# Pressure needed for K2SiF6 (Fm-3m) to reach a target volume per atom

At which pressure does the volume per atom of K2SiF6 (Fm-3m) come to 11.209 Å³, within 0.200 Å³? PBEsol calculations in VASP were used to find out. The available runs covered 0, 3, 6, 9 and 12 GPa, and nothing in between or beyond.

A first calculation at 0 GPa returned 14.607 Å³.

Because pressure lowers the volume per atom, and because the value so far was too high, the search continued with 6 GPa. This run gave 12.362 Å³.

By linear estimate from the two latest runs, the target lay near 9.1 GPa. The next run used 9 GPa and gave 11.761 Å³.

A straight-line estimate through the last two results gave roughly 11.8 GPa. Rounded to the nearest available setting, 12 GPa, this yielded 11.297 Å³.

The target of 11.209 Å³ was met at 12 GPa, with 11.297 Å³, after four runs.